**Finding the share of Ga replaced by Al that gives GaInSe2 (single layer) the wanted maximum zone-centre vibration frequency**

At which share of Ga replaced by Al does the maximum zone-centre vibration frequency of GaInSe2 (single layer) reach 361.74 cm⁻¹, within 5.00 cm⁻¹? We answer this with PBEsol calculations in the unnamed code. The workflow accepts only 0, 33.3, 66.7 and 100 % as settings, so the answer has to come from this list.

We start at 0 % and get 267.32 cm⁻¹. Our first run sits at an extreme setting, and its value comes out too low. Only settings on one side remain, so we try 33.3 % next, which gives 351.56 cm⁻¹.

We keep going the same way and try 66.7 %, which gives 364.70 cm⁻¹. That is close enough to the target of 361.74 cm⁻¹, and the search ends.